Which of 12 crystals of space group Cm has a Young's modulus of 34.6 GPa, within 5.0 GPa? We calculate the Young's modulus with PBEsol in VASP, one candidate at a time.

Earlier calculations give the volume per atom of each candidate:

\begin{tabular}{lr}
\hline
candidate & volume per atom (Å³) \\
\hline
KPH2SeO3 & 14.744 \\
MgZn2CdTe4 & 30.832 \\
Sc2TiSiO7 & 12.233 \\
Be3CdTe4 & 24.942 \\
YSc2AlN4 & 11.285 \\
Ba2AlGaSi2H2 & 20.088 \\
Al2GaAsP2 & 21.161 \\
Al3Ga2As2P3 & 21.279 \\
MgCdTe2 & 33.828 \\
Al2Ga3AsP4 & 20.730 \\
Al6Sb2As3P & 24.444 \\
ZnCd2HgTe4 & 32.634 \\
\hline
\end{tabular}

Among crystals of space group Cm, a larger volume per atom mostly goes with a lower Young's modulus, according to earlier results. This guides our next pick. For ZnCd2HgTe4, our first candidate, the Young's modulus is 42.7 GPa. Since the value lies above the target, we move to a larger volume per atom and take MgCdTe2, at 33.828 Å³. It yields 33.0 GPa. That value matches the target, 34.6 GPa, and the search ends after two runs.